Objective: a minimum direct gap of 2.06 eV ± 0.10 eV among 10 crystals that contain magnesium. Method: PBE in FLEUR MaX-R8.1, one candidate per run.

The mean atomic mass is already known for all candidates and is listed as follows.

| candidate | structure | mean atomic mass (u) |
|---|---|---|
| Mg4TiN4 | P-43m | 22.3 |
| MgZrAl2O6 | R32 | 26.5 |
| K2Mg2BiSb | P4mm | 76.3 |
| MgSnO3 | R-3 | 38.2 |
| Lu2MgO4 | I4/mmm | 62.6 |
| MgF2 | rutile | 20.8 |
| BaMg2P2 | P-3m1 | 49.6 |
| Mg2ZnCdO4 | P4/mmm | 36.3 |
| MgZn6O7 | Imm2 | 37.8 |
| Y2MgTe4 | P-6m2 | 101.8 |

For crystals that contain magnesium, earlier results link a higher mean atomic mass to a mostly smaller minimum direct gap. The next candidate is chosen on that basis.

The search begins with MgZn6O7, for which the result is 0.91 eV. Below target. The next candidate, MgF2, has a lower mean atomic mass of 20.8 u and returns 6.87 eV. By a linear estimate the target corresponds to a mean atomic mass of about 34.5 u. The nearest remaining candidate, Mg2ZnCdO4 (36.3 u), gives 2.05 eV. The search ends with Mg2ZnCdO4, which gives 2.05 eV. Three runs were needed.